Selection among crystals of space group P4/mmm by maximum zone-centre phonon frequency without LO shift

The search covers 12 crystals of space group P4/mmm. Its aim is a maximum zone-centre phonon frequency without LO shift of 383 cm⁻¹, within 20 cm⁻¹. Each step is one calculation with PET-OMat-S in UPET 0.3.1.

Earlier calculations provide the mean nearest-neighbour distance for all candidates. The table gives them.

```
candidate  mean nearest-neighbour distance (Å)
K2InAuI6                                3.1432
RuMo                                    2.7435
Lu3InN4                                 2.3468
GaSnTe2                                 3.0944
TiAl2Mo                                 2.7463
HfCrN2                                  2.1819
Nb3Co12W                                2.5405
AlFeNi2                                 2.4961
PtRu7                                   2.6564
Ta3NbC4                                 2.2248
K2HfMoO6                                2.1421
AlCo6Mo                                 2.5170
```

The choice of candidate follows a rule for crystals of space group P4/mmm. In earlier results, a larger mean nearest-neighbour distance mostly came with a lower maximum zone-centre phonon frequency without LO shift. The calculation for Lu3InN4 comes first. Its maximum zone-centre phonon frequency without LO shift is 553 cm⁻¹. The target is lower. Hence PtRu7 is tried, whose mean nearest-neighbour distance is larger at 2.6564 Å. Its value is 192 cm⁻¹. The last two results, joined by a straight line, suggest a mean nearest-neighbour distance of about 2.4926 Å. Among those left, AlFeNi2 (2.4961 Å) is closest, and it gives 325 cm⁻¹. No match was found. For the wanted crystal, the mean nearest-neighbour distance should lie between 2.3468 Å and 2.4961 Å. This follows from the results so far and from the rule that guided the search. No candidate left untried falls between these values. The result nearest to this range was that of AlFeNi2, at 325 cm⁻¹.